I tried to identify which of 13 crystals that contain sodium has a formation energy matching -0.9716 eV/atom within 0.0800 eV/atom. For this I ran PBEsol calculations in VASP 6.6.1, one candidate at a time.

From earlier calculations, I already knew the volume per atom of each candidate. These values are listed here:

| candidate | structure | volume per atom (Å³) |
|---|---|---|
| NaNbO3 | Cmcm | 11.77 |
| KNaI2 | R-3m | 37.66 |
| NaAgO | I4/mmm | 16.93 |
| NaLiHf4Bi2O12 | Pm | 12.75 |
| NaLaMoO5 | P4/nmm | 15.75 |
| Na2TaNbS6 | R3 | 20.94 |
| Na2AlGaO4 | Pc | 12.81 |
| Na2LiSb | P6_3mc | 25.85 |
| KNa5Sb2O8 | P2 | 12.95 |
| NaLiMg2F6 | Amm2 | 10.47 |
| NaLi3Nb4N8 | R-3m | 10.68 |
| Cs2NaCoF6 | Fm-3m | 16.13 |
| Na2TaNbO6 | R3m | 12.33 |

Among crystals that contain sodium, a larger volume per atom mostly goes with a higher formation energy, according to earlier results. This helped me decide which candidate to try.

For Na2AlGaO4, the first candidate, I got a formation energy of -2.2816 eV/atom.

To bring the result up, I went to Na2LiSb, which has a larger volume per atom (25.85 Å³). Its result was -0.4405 eV/atom.

The straight line through the two most recent results meets the target at a volume per atom of about 22.09 Å³. The nearest candidate still left was Na2TaNbS6 (20.94 Å³), which gave -0.9188 eV/atom.

I took this crystal as the answer, having made three runs.